### Candidates among crystals with the antifluorite structure for a set density of states near the Fermi level

We want a crystal among 8 crystals with the antifluorite structure whose density of states near the Fermi level is 1.61 states/eV per atom to within 0.04 states/eV per atom. Each candidate is calculated separately with r2SCAN in VASP. The calculations start from structures that had already been relaxed with PBEsol. The candidates and their known mean atomic masses:

| candidate | mean atomic mass (u) |
|---|---|
| Ga2Au | 112.1 |
| Pd2Si | 80.3 |
| Zn2Pb | 112.7 |
| Si2Sn | 58.3 |
| Ti2Ni | 51.5 |
| Ti2Co | 51.6 |
| In2Au | 142.2 |
| Ti2Ru | 65.6 |

Among crystals with the antifluorite structure, a higher mean atomic mass has mostly gone with a lower density of states near the Fermi level in earlier results, and the search uses this. For Zn2Pb, the first candidate, the calculated density of states near the Fermi level is 0.26 states/eV per atom. The result lies below the target. A crystal with a lower mean atomic mass comes next, Ti2Ni (51.5 u), and gives 1.59 states/eV per atom. This crystal is the one that was looked for, so the search ends after two runs.